The question was at which strain along [110] under uniaxial stress the volume per atom of RuSi (P2_13) reached 12.89 Å³, within 0.01 Å³. It was answered with PBEsol calculations in the unnamed code. Runs were available for 0, +0.8, +1.6 and +2.4 %, and only for these.

A first run was made at +1.6 %. It gave 12.99 Å³.
It is known that stretching a crystal usually gives it more volume. With the value too high, 0 % was chosen next and gave 12.89 Å³.
The search ended here, since the result was within the tolerance.